Biaxial strain in the (0001) plane as a control on the band gap of WMoTe2Se2 (P3m1)

This search targets a band gap of 0.498 eV, within 0.010 eV, for WMoTe2Se2 (P3m1). The variable is the biaxial strain in the (0001) plane, and LDA calculations in Quantum ESPRESSO supply each value. All calculations start from structures that rev-vdW-DF2 had already relaxed. We restrict the runs to -1.5, 0, +1.5 and +3 %, and no intermediate settings are computed.

The search starts at 0 %, where the result is 0.466 eV. The value lies below the target. One run alone does not reveal the direction, so we try +1.5 % next and obtain 0.423 eV. A linear estimate places the target at about -1.1 %. Taking the nearest available setting, -1.5 %, we obtain 0.516 eV. The target of 0.498 eV falls between the results for -1.5 % and 0 %, and no setting lies between these two. Neither result is within the tolerance. The best available choice is -1.5 %, with 0.516 eV, while a straight line between the two results reaches the target at about -1.0 %.